This section describes how I searched 11 manganese-doped crystals that contain carbon for a substitution energy of 1.41 eV (within 0.07 eV), computing the substitution energy for each candidate in turn with PBE in VASP.

Earlier calculations provide the distance to the site's neighbours for each candidate, as listed in the following table.

| candidate | crystal structure | defect | mean distance to neighbours (Å) |
|---|---|---|---|
| TiNbCN | R3m | Mn-doped, cell of 28 atoms | 2.183 |
| Hf2TiC3 | P-3m1 | Mn-doped, cell of 24 atoms | 2.199 |
| Hf2Ti2C3N | R-3m | Mn-doped, cell of 32 atoms | 2.178 |
| TiTaNbC3 | P3m1 | Mn-doped, cell of 24 atoms | 2.161 |
| HfTa2C3 | P-3m1 | Mn-doped, cell of 24 atoms | 2.229 |
| TiTa3C4 | Pm-3m | Mn-doped, cell of 32 atoms | 2.192 |
| ZrTi2VC4 | Pmmm | Mn-doped, cell of 32 atoms | 2.142 |
| HfMoC | P3m1 | Mn-doped, cell of 27 atoms | 2.103 |
| Ti2CN | R-3m | Mn-doped, cell of 28 atoms | 2.118 |
| ZrWC | P3m1 | Mn-doped, cell of 27 atoms | 2.159 |
| ZrTa4C5 | R-3m | Mn-doped, cell of 40 atoms | 2.239 |

I picked the next candidate using a trend seen in earlier results for manganese-doped crystals that contain carbon, where those with a larger distance to the site's neighbours mostly also have a higher substitution energy.

1. Starting with Mn-doped Hf2TiC3, I obtain 2.69 eV.
2. Because this is too high, I picked Mn-doped Ti2CN next, with a smaller distance to the site's neighbours (2.118 Å). The calculation yields 3.01 eV.
3. The result of Mn-doped Ti2CN departs from the expected trend and moves away from the target, so more than the distance to the site's neighbours is involved. The search went on. To bring the result down, I turned to Mn-doped HfMoC, which has a smaller distance to the site's neighbours of 2.103 Å. Its result is 1.48 eV.

That is within the tolerance of the target, and I stopped the search at this crystal.